### Finding the biaxial strain in the (110) plane at which Ba2NbFeO6 (P4/mmm) reaches a given mean nearest-neighbour distance

At which biaxial strain in the (110) plane does Ba2NbFeO6 (P4/mmm) have a mean nearest-neighbour distance of 2.1653 Å, within 0.0010 Å? The calculations below, done with PET-OMat-S in UPET, answer this. Runs are possible only at -3, -2, -1 and 0 %.

At 0 %, the first run gives 2.1798 Å.

The value so far is too high. Since stretching a crystal usually moves its atoms apart, the next run was -1 %, which gave 2.1725 Å.

The linear estimate from the last two runs is about -2.0 %. The closest setting available is -2 %, giving 2.1653 Å.

This lies within the tolerance of the target, which ends the search.